**Finding the biaxial strain in the (111) plane that gives PbSe (rock salt) its wanted in-plane stress**

The task: find the biaxial strain in the (111) plane that gives PbSe (rock salt) an in-plane stress of 0.293 GPa, within 0.060 GPa. We use MACE-MPA-0 in MACE. Only the settings -1, -0.5, +0.5 and +1 % are available for a run, and the search stays within them.

The search begins at +1 %, which gives 0.591 GPa. So far the value is too high. We know that more stretching needs more tensile stress. This points to +0.5 % as the next setting, and it yields 0.297 GPa. This lies within the tolerance, so the search stops after two runs.